# Crystals of three elements and their formation energies: finding a match

So here's the problem: of 14 crystals of three elements, which one has a formation energy of -0.37 eV/atom, to within 0.05 eV/atom? We'll compute the formation energy one candidate at a time, with PBEsol in VASP 6.6.1.

Earlier calculations give us the mean nearest-neighbour distance for each candidate. They are collected here:

| candidate | mean nearest-neighbour distance (Å) |
|---|---|
| La2Nb2O9 (C2/m) | 2.00 |
| TaNbCl8 (P422) | 2.51 |
| Zn2CdSn (F-43m) | 2.96 |
| LiAgF (P2/m) | 2.10 |
| CaPtO2 (R-3m) | 1.99 |
| TiNiSi4 (P4/mmm) | 2.38 |
| ZrHf3Se8 (Amm2) | 2.65 |
| Al4As3P (Pmm2) | 2.42 |
| CrAgS2 (C2/m) | 2.34 |
| Ni2SO (P3m1) | 1.96 |
| BaSrPb6 (Fm-3m) | 3.52 |
| KIO4 (I4_1/a) | 1.95 |
| Li2InRh (F-43m) | 2.70 |
| LiAsO3 (R-3) | 1.87 |

The choice is guided by earlier results for crystals of three elements, in which a larger mean nearest-neighbour distance mostly came with a higher formation energy.

We start with CrAgS2, and its formation energy comes out at -0.49 eV/atom. The value is below the target, so we move to Al4As3P, with its larger mean nearest-neighbour distance of 2.42 Å. It gives -0.46 eV/atom. We're under the target, so the next candidate should have a larger mean nearest-neighbour distance. TaNbCl8 has 2.51 Å, and it comes out at -1.33 eV/atom. The rule of thumb doesn't hold for TaNbCl8: the result got further from the target, so other things matter besides the mean nearest-neighbour distance. Since that's too low, we look for a larger mean nearest-neighbour distance. For Zn2CdSn the mean nearest-neighbour distance is 2.96 Å, and the result is 0.20 eV/atom. If we draw a straight line through the last two points, the target sits at a mean nearest-neighbour distance near 2.79 Å. The closest remaining candidate is Li2InRh, at 2.70 Å, which gives -0.36 eV/atom. So this crystal is the match, and the search ends after five runs.